Using PBE+D3(BJ) in CP2K, runs on Cd2Hg2Te3Se (R3m) are made at several values of thickness of a film with (11-20) faces until the minimum direct gap comes to 1.796 eV, within 0.050 eV. All calculations start from geometries relaxed with r2SCAN. It should be recorded that runs were possible at 4.6, 6.9, 9.3 and 11.6 Å and at no other settings.

The initial run at 11.6 Å returned 0.780 eV. Since the first run already sat at the end of the range and fell short of the target, the only settings left to test are on the opposite side. Setting 9.3 Å was taken next and gave 1.115 eV. The target was approached but not reached. The next run was therefore made further along, at 6.9 Å, and it gave 1.143 eV. Since the last step did not go far enough, 4.6 Å was tried next. The result was 1.762 eV. This result falls within the accepted tolerance around the target of 1.796 eV. No further setting was tested.